The aim is to find, among 13 crystals of space group P-4m2, a crystal whose transverse speed of sound is 3.153 km/s within 0.090 km/s. We calculate one candidate after another, using PBE in VASP. From earlier calculations, the mean nearest-neighbour distance of each candidate is already known, and the table below lists these values.

| candidate | mean nearest-neighbour distance (Å) |
|---|---|
| MgHgSe2 | 2.628 |
| ZnCdSe2 | 2.546 |
| GaAlN2 | 1.923 |
| ZnHgTeS | 2.564 |
| MoSiC2 | 1.948 |
| MgSnN2 | 2.099 |
| NaLi2AgS2 | 2.633 |
| Cu3Ag3N2 | 2.008 |
| GaInN2 | 2.040 |
| GaInP2 | 2.449 |
| AlGaIn2Sb4 | 2.753 |
| Ge3C | 2.189 |
| Al2AsP | 2.418 |

Previous results for crystals of space group P-4m2 point to a simple trend, in which those with a larger mean nearest-neighbour distance mostly have a lower transverse speed of sound. The choice of candidates follows this trend.

Cu3Ag3N2 goes first, with a transverse speed of sound of 1.890 km/s. Since this falls short, the next candidate should have a smaller mean nearest-neighbour distance. We take GaAlN2, with 1.923 Å, and get 4.895 km/s. A linear estimate from the last two results places the target near a mean nearest-neighbour distance of 1.972 Å. The closest remaining candidate is MoSiC2, at 1.948 Å, which gives 3.599 km/s. After three runs, the search stops without finding the crystal. The rule behind the search places its mean nearest-neighbour distance between 1.948 Å and 2.008 Å, and no candidate left untried has a value there. The nearest we came was MoSiC2, with 3.599 km/s.